This record addresses the following question: which of 10 crystals of four elements has a longitudinal speed of sound of 6.898 km/s, within 0.100 km/s? The longitudinal speed of sound is calculated for one candidate at a time with MACE-MPA-0 in MACE 0.3.16.

For reference, the mean nearest-neighbour distances of the candidates, taken from earlier calculations, are as follows.

```
candidate	structure	mean nearest-neighbour distance (Å)
PdIr3SiGe3	Pm	2.46
In3AsPN	Cm	2.37
HfTi2TaO8	Imm2	1.99
Zr3Al3NiCu2	P-62m	2.59
BaTaPO2	P4/mmm	2.36
LaYGa2O6	P4/mmm	2.10
In4CdAs4Se	R3m	2.67
GeSnPb5C5	Cm	2.30
VMnAlB2	C2/m	2.03
Zr6FeTeS	P-6	2.69
```

Earlier results for crystals of four elements show that those with a larger mean nearest-neighbour distance mostly have a lower longitudinal speed of sound. This guides the choice of the next candidate.

1. The first calculation, for Zr3Al3NiCu2, yields 5.673 km/s.
2. This result is too low. A crystal with a smaller mean nearest-neighbour distance is therefore next. This is In3AsPN, with a mean nearest-neighbour distance of 2.37 Å. It gives 4.321 km/s.
3. The result for In3AsPN does not follow the rule of thumb and lies further from the target. The mean nearest-neighbour distance alone is thus an incomplete guide. Since the result is below target, VMnAlB2 is chosen for its smaller mean nearest-neighbour distance of 2.03 Å. It gives 8.697 km/s.
4. A linear estimate from the last two results places the target near a mean nearest-neighbour distance of 2.17 Å. The closest remaining candidate is LaYGa2O6, at 2.10 Å, which yields 6.877 km/s.

With this result the target of 6.898 km/s is met within the tolerance, and this crystal is therefore the answer.